A crystal with a substitution energy of 1.617 eV within 0.200 eV is sought among 14 antimony-doped crystals. The calculations, performed one candidate at a time, employ PET-OMat-S in UPET. Earlier calculations provide the change in volume per atom for every candidate, as summarised in the following table.

| candidate | crystal structure | defect | change in volume (%) |
|---|---|---|---|
| Si3N4 | P6_3/m | Sb-doped, cell of 28 atoms | 4.330 |
| Si2Ge | P3m1 | Sb-doped, cell of 36 atoms | 1.414 |
| ZrTaNb2N4 | P3m1 | Sb-doped, cell of 32 atoms | 2.090 |
| ZnSnO3 | R-3 | Sb-doped, cell of 40 atoms | −0.031 |
| Zn3HgS4 | P-4m2 | Sb-doped, +1.2% biaxial strain in the (001) plane, cell of 32 atoms | 1.291 |
| CdSiP2 | I-42d | Sb-doped, cell of 32 atoms | 2.578 |
| LaSn3 | Cu3Au type | Sb-doped, cell of 32 atoms | 0.125 |
| SrAgBiSe3 | P2_1/m | Sb-doped, cell of 24 atoms | −0.669 |
| Mn3Cd2Te5 | R3m | Sb-doped, cell of 30 atoms | −0.899 |
| AlGa3P4 | P-4m2 | Sb-doped, cell of 32 atoms | 2.301 |
| Si2SnN4 | P2_1/m | Sb-doped, cell of 28 atoms | 3.927 |
| Y2Si2O7 | C2/m | Sb-doped, cell of 33 atoms | 2.772 |
| GeSn2C | P-4m2 | Sb-doped, cell of 32 atoms | 1.869 |
| Zn5Te4S | R3m | Sb-doped, cell of 40 atoms | 1.669 |

Earlier results for antimony-doped crystals show that those with a larger change in volume per atom mostly also have a higher substitution energy. This tendency guides the choice of candidates.

The initial candidate, Sb-doped Si2Ge, returns a substitution energy of 0.904 eV. The value lies below the target. The next candidate, Sb-doped ZrTaNb2N4, has a larger change in volume per atom of 2.090 % and gives 5.710 eV. A linear estimate places the target at a change in volume per atom of about 1.514 %. Among the candidates still available, Sb-doped Zn5Te4S (1.669 %) lies nearest and returns 1.709 eV. Accordingly, this is the crystal in question, and the search ends here.